Search over biaxial strain in the (010) plane for the target volume per atom of RbKRe4As4 (C2/m)

For RbKRe4As4 (C2/m), we vary the biaxial strain in the (010) plane and calculate the volume per atom with LDA in VASP until it meets 21.652 Å³, within 0.020 Å³. We can run calculations only at 0, +0.5, +1 and +1.5 %.

At 0 %, the first calculation yields 21.277 Å³. The current result is too low, and stretching a crystal usually gives it more volume. The next run therefore uses +0.5 % and yields 21.405 Å³. The last two runs, joined by a straight line, point to roughly +1.46 %. At +1.5 %, the nearest available setting, the result is 21.653 Å³. The target of 21.652 Å³ is met within the tolerance, so no further run is needed.